Calculations with PBE in Quantum ESPRESSO were used to find the pressure at which HfPbO3 (cubic perovskite) has a density of 10.088 g/cm³, within 0.020 g/cm³. Only the settings 0, 2, 4 and 6 GPa can be computed.

The first run, at 0 GPa, gave 9.976 g/cm³. So far the result is too low. It is known that pressure raises the density. The search therefore moves to 2 GPa. There the value is 10.096 g/cm³. This meets the tolerance. In total, the search required two runs. Between the runs, the value of 10.088 g/cm³ would be reached at roughly 1.87 GPa.